I wanted one of 10 crystals that contain phosphorus with a minimum direct gap of 0.378 eV, within 0.040 eV. The candidates were calculated one by one with PBEsol+D3 in SIESTA 5.4.2. Known mean atomic mass for all candidates:

| candidate | structure | mean atomic mass (u) |
|---|---|---|
| Al6Sb2As3P | Pmm2 | 55 |
| Ga3AsP2 | Imm2 | 58 |
| Al2PN | Cm | 25 |
| In2AsP | P-4m2 | 84 |
| Al2BP3 | P3m1 | 26 |
| SiBPN4 | R3 | 18 |
| Ga3AsP2 | I-4m2 | 58 |
| Ga6SbAs2P3 | Cm | 65 |
| P2Te2Se | R-3m | 79 |
| Al6PN5 | Cm | 22 |

The earlier results for crystals that contain phosphorus point to a trend: a higher mean atomic mass mostly goes along with a smaller minimum direct gap. That's what guides the choice here.

First up: Al2BP3, with a minimum direct gap of 1.222 eV. Too high. Moving to a higher mean atomic mass, the next candidate is Al6Sb2As3P (55 u), which gives 0.801 eV. From the last two results, a linear estimate gives a mean atomic mass of about 84 u. Of the remaining crystals, In2AsP is nearest with 84 u. Its result is 0.198 eV. A straight-line fit to the last two points suggests a mean atomic mass of about 75 u. That makes P2Te2Se (79 u) the best remaining pick, and it comes out at 0.388 eV. This one meets the target of 0.378 eV, so the search ends here after four runs.